**Finding the biaxial strain in the (110) plane that gives SnO2 (rutile) its target band gap**

Task for SnO2 (rutile): tune the biaxial strain in the (110) plane until the band gap hits 2.31 eV, within 0.04 eV. All runs use HSEsol in VASP 6.6.1. Before these calculations, another method, r2SCAN, relaxes the crystal structures. The setup allows runs at -2, -1, 0, +1 and +2 % and at no other settings.

We begin with 0 %, which yields 2.76 eV. Above target, direction unknown. Second run at -1 %: 2.98 eV. Drawing a straight line through the last two points puts the target near +2.0 %. At +2 %, the nearest option, we obtain 2.33 eV. That lies close enough to 2.31 eV, and the search ends after three runs.